Using PBEsol in GPAW, we calculate the defect formation energy of one candidate at a time, looking among 12 point defects in crystals that contain zinc for one that gives 3.26 eV within 0.10 eV.

The table below lists the maximum shift of a host atom of each candidate, taken from earlier calculations.

```
candidate,crystal structure,defect,max. shift of a host atom (Å)
Zn3Cd3Te5Se,P3m1,"Cd-on-Te antisite (site 5 of 5), cell of 36 atoms",0.869
SrZn2P2,P-3m1,"Zn interstitial, cell of 31 atoms",0.133
Zn4Te3Se,Amm2,"Te-on-Se antisite, cell of 32 atoms",0.144
K4ZnAs2,R-3m,"K interstitial, cell of 29 atoms",0.441
Zn5Se2S3,R3m,"Se-on-S antisite (site 2 of 3), cell of 30 atoms",0.087
Zn2HgTe2Se,P3m1,"Cu interstitial, cell of 25 atoms",0.125
ZnTe,I-4m2,"H interstitial, +1.6% biaxial strain in the (001) plane, cell of 33 atoms",0.237
Zn3BeSeS3,P3m1,"Zn vacancy (site 2 of 3), cell of 31 atoms",0.127
Zn2CdHgS4,P3m1,"Hg vacancy, cell of 31 atoms",0.258
Na2MgZnAs2,P-4m2,"Na vacancy, −2% biaxial strain in the (001) plane, cell of 23 atoms",0.123
NaZn13,Fm-3c,"Zn vacancy (12-fold site), cell of 27 atoms",0.093
Zn2GaCuS4,I-42m,"S vacancy, cell of 31 atoms",0.630
```

Earlier results for point defects in crystals that contain zinc show that those with a larger maximum shift of a host atom mostly have a higher defect formation energy. We can use this to guide our choice.

First up is the H interstitial in ZnTe, for which we obtain 1.86 eV.

We are below the target, so we go to the S vacancy in Zn2GaCuS4, whose maximum shift of a host atom of 0.630 Å is larger. This gives 3.22 eV.

The search ends with the S vacancy in Zn2GaCuS4, at 3.22 eV. That meets the target, and it needed two runs.